At what strain along [0001] under uniaxial stress does the density of Ti4GaBiC2 (P-6m2) reach 6.819 g/cm³, within 0.005 g/cm³? Calculations with PBE in VASP answer this. Only a limited set of settings is available. It consists of -0.75, 0, +0.75 and +1.5 %.

Run one is at 0 %. It yields 6.852 g/cm³.
Our value is too high. Because stretching a crystal usually lowers its density, the search moves toward +0.75 %. That run gives 6.816 g/cm³.
That is close enough to 6.819 g/cm³. The search stops after two runs.
Interpolating between the runs, the value would be exactly 6.819 g/cm³ near +0.687 %.